**Matching a wanted formation energy within crystals of space group P2/m**

Question: which of 13 crystals of space group P2/m has a formation energy of -1.13 eV/atom, within 0.06 eV/atom? The formation energy is calculated one candidate at a time with PBE in SIESTA. Each candidate's volume per atom is already known from earlier calculations, as listed below.

| candidate | volume per atom (Å³) |
|---|---|
| HfTiTaNbN4 | 10.817 |
| BaLuAl4Ge4 | 22.932 |
| Mg3ZnCdO5 | 10.616 |
| YNbMo2 | 19.272 |
| SrLuAl4Ge4 | 21.976 |
| HfTiNbRuN4 | 10.687 |
| CaLuAl4Ge4 | 21.187 |
| NbVW2 | 16.002 |
| GaCd4CuO6 | 12.340 |
| Cu5Pt | 12.641 |
| TaVW2 | 16.036 |
| Ni5Pt | 11.885 |
| GaCd2AgO4 | 12.945 |

The choice of candidates follows a trend seen earlier for crystals of space group P2/m. Those with a larger volume per atom mostly have a higher formation energy. First candidate: NbVW2, formation energy -0.04 eV/atom. Above target. Next is Mg3ZnCdO5, with a smaller volume per atom of 10.616 Å³: -2.23 eV/atom. Drawing a straight line through the last two results gives about 13.321 Å³ for the volume per atom. Of those left, GaCd2AgO4 (12.945 Å³) is nearest: -1.01 eV/atom. Linear estimate: target near volume per atom 12.716 Å³. Cu5Pt, at 12.641 Å³, is closest among those left and gives -0.07 eV/atom. Cu5Pt went the wrong way despite its volume per atom, so the volume per atom alone does not decide. Continuing. To bring the value down, HfTiNbRuN4 is chosen for its smaller volume per atom (10.687 Å³). Result: -1.15 eV/atom. This crystal matches the target within the tolerance, which ends the search after five runs.